Selecting from crystals of space group Cmmm by maximum zone-centre phonon frequency without LO shift

Which of 14 crystals of space group Cmmm has a maximum zone-centre phonon frequency without LO shift of 654.08 cm⁻¹, within 20.00 cm⁻¹? The maximum zone-centre phonon frequency without LO shift is calculated with PET-OMAD-S in UPET 0.3.1, one candidate at a time. From earlier calculations, the volume per atom of every candidate is already known.

```
candidate  volume per atom (Å³)
TiMo                      15.37
W2Te3O3                   23.03
TiVGe2                    14.73
Ta5Mo                     17.22
BaLaAl8                   21.72
Al3Ag                     16.28
TiAl3                     15.84
ZrHfO4                    12.54
HfNb5N6                   10.69
Cd4TeSeS2                 22.29
Ge3SnSe4                  22.64
HfSi2SnO8                 10.02
VGaO4                      9.82
ZrHfTi2N4                 10.55
```

Among crystals of space group Cmmm, a larger volume per atom mostly goes with a lower maximum zone-centre phonon frequency without LO shift, according to earlier results. The choice of candidate follows this.

TiMo comes first. Its maximum zone-centre phonon frequency without LO shift is 235.42 cm⁻¹.

That is too low, so a crystal with a smaller volume per atom comes next: VGaO4, with 9.82 Å³. It gives 790.80 cm⁻¹.

By a straight line through the last two results, the target lies at a volume per atom of roughly 11.19 Å³. Next is HfNb5N6 (10.69 Å³), with a result of 623.17 cm⁻¹.

The last two results, joined by a straight line, suggest a volume per atom of about 10.53 Å³. Among the remaining crystals, ZrHfTi2N4 at 10.55 Å³ is closest. It gives 657.29 cm⁻¹.

Its result matches the target of 654.08 cm⁻¹ within the tolerance, and the search stops after four runs.